This memo covers a search through 14 crystals that contain titanium for a maximum zone-centre phonon frequency without LO shift of 582 cm⁻¹, with a tolerance of 20 cm⁻¹. I run PET-OMat-S calculations in UPET on one candidate at a time. I collected the bulk modulus of the candidates from earlier calculations in the following table.

| candidate | structure | bulk modulus (GPa) |
|---|---|---|
| TiNbCo4 | Pmma | 195 |
| TiAl3Co4 | Im-3m | 172 |
| TiMo2N3 | P-6m2 | 310 |
| TiTaAg2 | P4/mmm | 125 |
| HfTi2N3 | P-3m1 | 252 |
| Ti2NiW | P4/mmm | 164 |
| TiNb2Cu6Pt | P4mm | 147 |
| Ti2Ta2Al5Ni | P4mm | 133 |
| TiAl4Mo | Amm2 | 118 |
| TiTa3B4 | Pm-3m | 227 |
| Ti3MoN4 | Cmmm | 287 |
| Ti3Al2Mo3C4 | P3m1 | 179 |
| TiTaC | R3m | 173 |
| TiTaPb2O6 | P4/mmm | 172 |

My choice follows a trend from earlier results for crystals that contain titanium: a higher bulk modulus mostly means a higher maximum zone-centre phonon frequency without LO shift.

For TiAl4Mo, the first candidate, I get 353 cm⁻¹.

The value lies below the target, which points to a higher bulk modulus. The next candidate is TiNbCo4, with 195 GPa, and it yields 358 cm⁻¹.

Since the result is below the target, I picked a crystal with a higher bulk modulus: Ti3MoN4, at 287 GPa. It gives 577 cm⁻¹.

Ti3MoN4 reaches 577 cm⁻¹, close enough to 582 cm⁻¹, and ends the search.